### Mean nearest-neighbour distance of GaIn5N6 (P3m1) as a function of strain along [11-20] under uniaxial stress

I ran r2SCAN in VASP 6.6.1 to find the strain along [11-20] under uniaxial stress at which GaIn5N6 (P3m1) reaches a mean nearest-neighbour distance of 2.0981 Å. The tolerance was 0.0005 Å. The settings available to me are -3, -2, -1 and 0 %, and nothing in between.

Starting at 0 %, I got 2.1050 Å.
The current value is too high. The relevant fact here is that stretching a crystal usually moves its atoms apart. Following it, the next setting is -1 %. That run gives 2.1016 Å.
Drawing a straight line through the last two points puts the target near -2.0 %. The nearest setting I can use is -2 %. It gives 2.0984 Å.
That is within the tolerance, so the search stops here.